Goal: find the strain along [11-20] under uniaxial stress at which the volume per atom of Ti3MoS8 (P-6m2) reaches 18.08 Å³, within 0.01 Å³. Calculations with PBE+D3(BJ) in VASP are used to answer this. Only 0, +0.8, +1.6 and +2.4 % are available as settings for the runs.

A first run is made at +2.4 % and gives 18.22 Å³.
Result too high at this point. It is known that stretching a crystal usually gives it more volume. Following that, +0.8 % was tried and gave 18.07 Å³.
Close enough to 18.08 Å³. Done after two runs.